### Identifying a crystal of specified volume per atom among crystals that contain calcium

This search examines 10 crystals that contain calcium for a volume per atom of 13.93 Å³, with a tolerance of 0.40 Å³. Each candidate is calculated individually with PBE, using VASP.

For all candidates, the mean atomic mass is available in advance, as shown below.

```
candidate   structure  mean atomic mass (u)
Ca2LiOsO6       Fm-3m                  37.3
CaZrSi2Ge2       Imm2                  55.5
CaAs2H4O8         P-1                  21.5
CaLaTa2O6       Fm-3m                  63.7
Ca2Fe2Ge           C2                  52.9
CaHfTa2O8          P2                  59.0
SrCaRu2O6        Imm2                  42.6
CaMgFe4O8         R3m                  29.7
CaHI         P6_3/mmc                  56.0
Ca2Fe7P4       Pmn2_1                  45.8
```

For crystals that contain calcium, earlier results indicate that the volume per atom is mostly larger where the mean atomic mass is higher. This trend is used to choose the next candidate.

The first calculation, for Ca2Fe2Ge, gives 20.62 Å³. The value is above the target. A lower mean atomic mass is therefore sought, and CaMgFe4O8 (29.7 u) is calculated next, giving 11.34 Å³. According to a linear estimate based on the last two results, the target corresponds to a mean atomic mass of about 36.2 u. Ca2LiOsO6, at 37.3 u, is the closest candidate remaining and gives 11.56 Å³. This is too low, so a crystal with a higher mean atomic mass is taken next. The choice is Ca2Fe7P4, with a mean atomic mass of 45.8 u, and it gives 13.94 Å³. Accordingly, this is the crystal sought, and the search is concluded.